**Tuning the minimum direct gap of CsHgF3 (cubic perovskite) by biaxial strain in the (001) plane**

At what biaxial strain in the (001) plane is the minimum direct gap of CsHgF3 (cubic perovskite) equal to 2.810 eV, within 0.010 eV? PBE calculations in FLEUR MaX-R8.1 give the answer. Structures had been relaxed with PBEsol before these calculations. The available settings are -1.2, 0, +1.2 and +2.4 %, and no others can be run.

The first run, at 0 %, gives 2.774 eV. This falls short of the target. To find the direction, a second run is made at +1.2 %. The result is 2.648 eV.

The direction was wrong, so the next run is at -1.2 %, on the other side. It gives 2.811 eV. Close enough to the target. Search finished after three runs. By interpolation, 2.810 eV itself corresponds to about -1.17 %.